At which shear strain between [11-20] and [1-100] does the mean nearest-neighbour distance of Sn2TeSeS2 (P3m1) reach 2.6821 Å, within 0.0009 Å? PBE+D3(BJ) calculations in VASP answer this. Runs are possible at 0, +1.12, +2.25 and +3.38 %, and at no other setting.

The first run, at 0 %, gives 2.6953 Å. The run at the extreme setting returns a value above the target. This leaves settings on one side only, and the next candidate there is +1.12 %. It yields 2.6887 Å.

A linear estimate puts the target at about +2.2 %. The closest available setting is +2.25 %, which yields 2.6826 Å. This matches the target 2.6821 Å within the tolerance, so no further run is needed. The search uses three runs.